The question here is which biaxial strain in the (100) plane gives Si5Ge (C2/m) a density of 2.88 g/cm³, within 0.01 g/cm³. I calculated it with PBEsol in VASP. I have 0, +1.2, +2.4 and +3.6 % to choose from when setting up runs, and nothing in between.

I began with +1.2 % and got 2.84 g/cm³. The result so far is too low. Since stretching a crystal usually lowers its density, I moved to 0 %, which gives 2.88 g/cm³. That is close enough to 2.88 g/cm³, so I ended the search here.